This search goes through 12 crystals of three elements to find one with a band gap of 1.5 eV, within 0.1 eV. The band gap is calculated with revTPSS in VASP, one candidate at a time. The structures used here were relaxed beforehand with a different method, HSE06.

We already know the mean atomic mass of all candidates. It is listed below.

| candidate | mean atomic mass (u) |
|---|---|
| CaTiO3 (cubic perovskite) | 27 |
| CsPbBr3 (Pnma) | 116 |
| MgGeO3 (R-3) | 29 |
| CuScO2 (R-3m) | 35 |
| YCuS2 (R-3m) | 54 |
| CuBSe2 (I-42d) | 58 |
| Ca3SnO (Pm-3m) | 51 |
| ZnGeS3 (R-3) | 47 |
| Mg2PN3 (Cmc2_1) | 20 |
| AlCuS2 (R-3m) | 39 |
| CdSn5S6 (C2/m) | 75 |
| ZnGeO3 (R-3) | 37 |

Since earlier results for crystals of three elements show that a higher mean atomic mass mostly comes with a smaller band gap, the mean atomic mass gives us a hint about where to look.

First on the list is ZnGeO3, which gives a band gap of 2.6 eV. That is too high, so next is a crystal with a higher mean atomic mass: CuBSe2, at 58 u. It gives 1.4 eV. That value is close enough to the target of 1.5 eV, and this crystal is the one the search was after. It took two runs.